# Searching over biaxial strain in the (001) plane for a target magnetocrystalline anisotropy energy in MnInPd2 (Heusler)

The task is to find the biaxial strain in the (001) plane at which MnInPd2 (Heusler) has a magnetocrystalline anisotropy energy of 0.0444 meV/atom. A result within 0.0020 meV/atom counts. We use r2SCAN in the unnamed code. The answer must come from the settings we can actually run. Those are 0, +1, +2 and +3 %, and only those.

First try: 0 %. This gives 0.0000 meV/atom. The first run sat at the edge of the available settings. Its result was too low, so every remaining candidate lies on one side. We try +2 % and get 0.0238 meV/atom. A linear estimate gives about +3.7 %. We pick +3 %, the closest available setting. The run gives 0.0444 meV/atom. That meets the tolerance. No further runs are needed.

Below, each run appears once, in the order in which it was made.

| strain (%) | magnetic anisotropy, positive for an easy axis (meV/atom) |
|---|---|
| 0 | 0.0000 |
| 2 | 0.0238 |
| 3 | 0.0444 |